The task is to find, among 16 crystals that contain indium, a crystal with a band gap of 1.4 eV, to within 0.1 eV, calculating one candidate at a time with WC in FLEUR. The geometries used here come from an earlier relaxation with PBEsol. The table below gives the mean atomic mass, which we already have for each candidate.

```
candidate           mean atomic mass (u)
InSe (Pnnm)                        96.90
GdInPt4 (F-43m)                   175.40
NaInSe2 (R-3m)                     73.94
Zn3In (Cu3Au type)                 77.74
GaIn2AsP2 (Cc)                     72.71
GaIn2As2P (P3m1)                   80.03
Sc4InN5 (R-3m)                     36.47
Rb2NaInF6 (Fm-3m)                  42.27
CsKInAgCl6 (F-43m)                 60.74
ScIn3 (Cu3Au type)                 97.35
GaInN2 (R-3m)                      53.14
AlInAs2 (R3m)                      72.91
GaInO3 (R3c)                       46.51
YSc2In2N5 (P-1)                    47.85
Ga3In2N5 (R-3m)                    50.88
LiTaNbInN4 (I-4m2)                 56.46
```

So, going by earlier results for crystals that contain indium, a higher mean atomic mass mostly means a smaller band gap, and that is how the candidate is chosen. First up is GaIn2As2P, which gives 0.0 eV. We're below the target, so we pick YSc2In2N5, whose mean atomic mass of 47.85 u is lower. That gives 1.4 eV. This is the one we wanted, and the search ends after two runs.